**Selecting among crystals that contain lead by Debye temperature**

Which of 13 crystals that contain lead has a Debye temperature of 199 K, within 6 K? The candidates were calculated one at a time with PET-MAD-S 1.6 in UPET to answer this.

Earlier calculations give the mean nearest-neighbour distance of every candidate, and these values are collected in the following table.

```
candidate	mean nearest-neighbour distance (Å)
GePb3C2 (P2_1)	2.3909
Si5Ge2Pb5 (Pmm2)	2.5913
Si5GePbC5 (Cm)	1.9587
Sn3PbSeS3 (P4/mmm)	2.9589
Cs2CdPbCl6 (Fm-3m)	2.8899
ScVPb2O6 (Amm2)	1.9512
Nb6AlPb (Pm-3)	2.6389
SiSn2Pb (P3m1)	2.6948
SiGe4SnPb2 (Amm2)	2.5632
TlPt5Pb (P4/mmm)	2.8084
Pb2SeS (Fd-3m)	3.0231
Si6SnPb (R3m)	2.4532
CdPbP2 (I-42d)	2.5846
```

For crystals that contain lead, previous results indicate that the Debye temperature is mostly lower when the mean nearest-neighbour distance is larger, and the search made use of this. The first calculation, for SiGe4SnPb2, gives a Debye temperature of 215 K. Being too high, the result leads to Si5Ge2Pb5, a candidate with a larger mean nearest-neighbour distance of 2.5913 Å. Its calculation gives 201 K. This is the crystal the search was looking for, so no further candidates were examined.